## Tuning the density of Ge3SnTe4 (C2/m) through the strain along [100] under uniaxial stress

The question was at which strain along [100] under uniaxial stress the density of Ge3SnTe4 (C2/m) reached 6.34 g/cm³, within 0.01 g/cm³. We answered it with r2SCAN calculations in VASP 6.6.1. We could run the calculations at -3.6, -2.4, -1.2 and 0 % and at no other settings.

The first run was at 0 %. It gave 6.27 g/cm³.

Stretching a crystal usually lowers its density. The value so far was too low, so this fixed the side to search. We ran -2.4 % and obtained 6.34 g/cm³. That fell within the tolerance. No further run was needed.